The aim is to identify, among 12 crystals of space group I2_12_12_1, a crystal with a longitudinal speed of sound of 6.2 km/s within 0.1 km/s, calculating the longitudinal speed of sound of one candidate after another with PET-OMat-S in UPET 0.3.1.

Earlier calculations have already provided the mean nearest-neighbour distance of every candidate, summarised in the table that follows.

| candidate | mean nearest-neighbour distance (Å) |
|---|---|
| MgSnAsP | 2.581 |
| CoNi5CuPt | 2.486 |
| GaBSbP | 2.201 |
| AlCuTeS | 2.403 |
| MgSnSbP | 2.648 |
| SiSn | 2.524 |
| SiC | 1.809 |
| MgSnBiP | 2.662 |
| AlGaAsN | 2.094 |
| MgZnC2N4 | 1.432 |
| MgSiAsP | 2.375 |
| ZnAlPdPt5 | 2.751 |

Within crystals of space group I2_12_12_1, previous results suggest that a larger mean nearest-neighbour distance usually comes with a lower longitudinal speed of sound, so the mean nearest-neighbour distance serves as a guide.

First to be calculated is GaBSbP, which comes out at 5.6 km/s. To bring the result up, a crystal with a smaller mean nearest-neighbour distance is needed, and AlGaAsN, with a mean nearest-neighbour distance of 2.094 Å, gives 6.2 km/s. This result lies within the tolerance, and the crystal is the one sought.